Finding the biaxial strain in the (001) plane at which FeCoB (Ima2) reaches a given mean nearest-neighbour distance

Our task is to locate the biaxial strain in the (001) plane that brings the mean nearest-neighbour distance of FeCoB (Ima2) to 2.1310 Å, within 0.0020 Å, by means of PBE calculations in GPAW 26.7.0. Calculations are available only at the following settings: -3, -2, -1 and 0 %.

We begin at -1 %, which yields 2.1262 Å. We know from physics that stretching a crystal usually moves its atoms apart. With the present value too low, the appropriate next setting is 0 %, and the calculation there gives 2.1347 Å. Between the neighbouring settings -1 % and 0 % the result passes through the target value 2.1310 Å, but neither setting brings it within the tolerance. The best available choice is 0 %, which gives 2.1347 Å. A linear estimate between the two results places the target near -0.4 %.